Progress on screening crystals of space group Pmm2 that contain germanium by mean nearest-neighbour distance

The task is to pick out, from 13 crystals of space group Pmm2 that contain germanium, one with a mean nearest-neighbour distance of 2.63 Å within 0.03 Å. The candidates are calculated singly with PBEsol in VASP.

Below is the mean atomic mass for every candidate, known before the search starts.

| candidate | mean atomic mass (u) |
|---|---|
| GeSnPb3C3 | 106 |
| TaNb2GeO8 | 47 |
| Ti4SiGe3 | 55 |
| CdAu2GeTe4 | 136 |
| Sr2Au2SiGe | 112 |
| Sr2Cu2SiGe | 67 |
| V3GeSnC3 | 48 |
| Sr2Ag2SiGe | 82 |
| CoNiGe2 | 66 |
| NiIrSiGe | 88 |
| LaGaPt2Ge | 134 |
| WGeO5 | 48 |
| Zr4SiGe3 | 76 |

For crystals of space group Pmm2 that contain germanium, past results suggest that a larger mean nearest-neighbour distance usually comes with a higher mean atomic mass. We pick candidates with that in mind. First up is TaNb2GeO8, with a mean nearest-neighbour distance of 2.05 Å. Too low. Going to a higher mean atomic mass, we tried GeSnPb3C3 (106 u) and got 2.31 Å. Since we fell short, the next candidate is CdAu2GeTe4, whose mean atomic mass is higher at 136 u. It comes out at 2.68 Å. Drawing a straight line through the two latest results, the target should sit at a mean atomic mass of roughly 132 u. Among those left, LaGaPt2Ge is nearest at 134 u. Its result is 2.65 Å. This crystal meets the target of 2.63 Å, which completes the search.